At which number of layers does the effective hole mass of HfS2 (CdI2 type) reach 0.284 mₑ, within 0.005 mₑ? This was determined by optB88-vdW calculations in CP2K. All calculations start from structures relaxed with r2SCAN+D3(BJ). The setting may take the values 1, 2, 3 and 4 layers and no others.

Starting at 4 layers, the calculation returns 2.329 mₑ. With the first run at the outermost setting and its value too high, only settings on the opposite side are left to consider. The next run, at 3 layers, gives 0.283 mₑ. This result is close enough to the target, within the stated tolerance, and the search ends at this point.